## Selecting from crystals of three elements by band gap

The search covers 8 crystals of three elements, and ends when a candidate with a band gap of 4.002 eV, within 0.200 eV, is found. Each HSE06+D4 calculation is done in the unnamed plane-wave code. Before these calculations, the structures had been relaxed using r2SCAN.

The table below gives the known mean atomic mass of every candidate.

```
candidate         mean atomic mass (u)
K3Ag3Bi2 (P-6m2)                   107
LiAgCl2 (R-3m)                      46
K3Na3Bi2 (P-6m2)                    76
K3In3Bi2 (P-6m2)                   110
LiAuCl2 (R-3m)                      69
Ga2AsN (Cm)                         57
In3Sb2P (Pmm2)                     103
LiCuCl2 (R-3m)                      35
```

For crystals of three elements, previous results suggest that the band gap is mostly smaller when the mean atomic mass is higher, and the candidates are chosen with this in mind. K3Na3Bi2 is tried first and gives 0.339 eV. Since this lies below the target, the next candidate is LiCuCl2, with a lower mean atomic mass of 35 u. It gives 3.965 eV. This is the crystal being sought, so the search ends here.